# LiC (Immm): biaxial strain in the (001) plane needed for a given mean nearest-neighbour distance

Target: mean nearest-neighbour distance of 1.746 Å for LiC (Immm), within 0.002 Å. Setting to vary: biaxial strain in the (001) plane. Calculations with PBEsol in VASP. We can compute at 0, +1.5, +3 and +4.5 % and at no other settings.

First run at 0 %: 1.719 Å. Value too low at this point. Stretching a crystal usually moves its atoms apart, so we try +3 % next. The run gives 1.747 Å. The result is within the tolerance. The search is finished after two runs. For exactly 1.746 Å, interpolation gives about +2.89 %.